Using PBE in VASP, the formation energy is calculated candidate by candidate until one of the 10 crystals of space group Cmcm that contain carbon comes within 0.03 eV/atom of -0.40 eV/atom.

For each candidate, the volume per atom is already known from earlier calculations:

| candidate | volume per atom (Å³) |
|---|---|
| SmFe2SiC | 13.65 |
| CrFe2GeC | 10.77 |
| ZrHf2C3 | 12.71 |
| Sc2Mn4Al3C3 | 12.09 |
| Mn5Fe5Si2C2 | 10.30 |
| Fe5SiC | 10.38 |
| V3NiC3 | 8.73 |
| V3Co2Ni2C7 | 8.53 |
| Cr3PC | 10.57 |
| Tm3Co2Ni2C7 | 9.94 |

The choice of candidates follows a pattern seen in earlier results for crystals of space group Cmcm that contain carbon: a larger volume per atom mostly comes with a lower formation energy.

A first calculation for SmFe2SiC yields a formation energy of -0.47 eV/atom.

Too low. The search turns to ZrHf2C3, whose volume per atom of 12.71 Å³ is smaller, and finds -0.98 eV/atom.

The result for ZrHf2C3 moved away from the target, against the rule of thumb, so volume per atom is not all that counts. The search goes on. Since the value is below the target, a candidate with a smaller volume per atom is chosen: Mn5Fe5Si2C2, at 10.30 Å³. Its result is -0.16 eV/atom.

Drawing a straight line through the last two points, the target lies near a volume per atom of 11.01 Å³. The closest candidate left is CrFe2GeC, at 10.77 Å³, with a result of 0.01 eV/atom.

Contrary to the rule of thumb, CrFe2GeC took the value further from the target. Clearly volume per atom does not decide everything, and the search continues. Since the value is above the target, a candidate with a larger volume per atom is chosen: Sc2Mn4Al3C3, at 12.09 Å³. Its result is -0.42 eV/atom.

Here the search is complete. This is the crystal that matches -0.40 eV/atom.